A target formation energy among crystals of space group P4/mmm that contain germanium

The workflow calculates the formation energy of 10 crystals of space group P4/mmm that contain germanium, one at a time. It stops when a result lies within 0.0400 eV/atom of -0.3603 eV/atom. The calculations use MACE-MPA-0 in MACE.

The following table lists the volume per atom of each candidate. These values come from earlier calculations.

| candidate | volume per atom (Å³) |
|---|---|
| Ti2SiGe | 14.97 |
| Ru2SiGe | 13.21 |
| GeSb | 25.37 |
| FeGe2 | 14.48 |
| Ge2TeSe | 24.87 |
| GeSnPb2Se4 | 27.93 |
| GePb3Te2S2 | 29.94 |
| TiCoGe2 | 13.89 |
| ZnIn2GeO6 | 11.35 |
| Ba2GeSnO6 | 13.64 |

In earlier results for crystals of space group P4/mmm that contain germanium, the volume per atom and the formation energy mostly rise together. Candidates with a larger volume per atom are therefore expected to have a higher formation energy. This guides the choice.

1. Ba2GeSnO6 is calculated first. It gives -2.2633 eV/atom.
2. This result is too low. The next candidate therefore has a larger volume per atom. It is GePb3Te2S2, with a volume per atom of 29.94 Å³. Its result is -0.3098 eV/atom.
3. A linear estimate from the last two results points to a volume per atom of about 29.52 Å³. The closest remaining candidate is GeSnPb2Se4, with 27.93 Å³. Its result is -0.4068 eV/atom.

The search is complete, and it did not find the wanted crystal. Its volume per atom should fall between 27.93 Å³ and 29.94 Å³, given the results and the rule used to choose candidates. No remaining candidate falls there. The closest result, -0.4068 eV/atom, belongs to GeSnPb2Se4. This took three runs in all.